My aim is a crystal among 10 crystals that contain tantalum with a band gap of 1.96 eV, give or take 0.20 eV. I run PBEsol calculations in ABINIT 10.8.3 for one candidate after another. All structures were relaxed beforehand with PBE, and I kept them fixed for the calculations reported here. The following table lists the known mean atomic mass for each candidate.

| candidate | structure | mean atomic mass (u) |
|---|---|---|
| CsLiTa2O6 | Fm-3m | 60 |
| TaAlCo2 | P4/mmm | 81 |
| Li2TaNbO6 | Pmm2 | 38 |
| TaO2 | rutile | 71 |
| CaHfTa2O8 | P2 | 59 |
| TaNbCu2O6 | R3 | 50 |
| TaNb4C5 | R-3m | 61 |
| LuTaO4 | P2/c | 70 |
| Ba2HfTaO6 | P4/mmm | 73 |
| TaRu3 | Cu3Au type | 121 |

Earlier results for crystals that contain tantalum indicate that the band gap tends to be smaller when the mean atomic mass is higher, so I chose candidates with this in mind.

The first calculation, for TaNbCu2O6, gives 0.51 eV. The value is below the target. I therefore chose Li2TaNbO6, with its lower mean atomic mass of 38 u, and got 1.85 eV. This crystal is the one that matches the target of 1.96 eV, so the search is complete.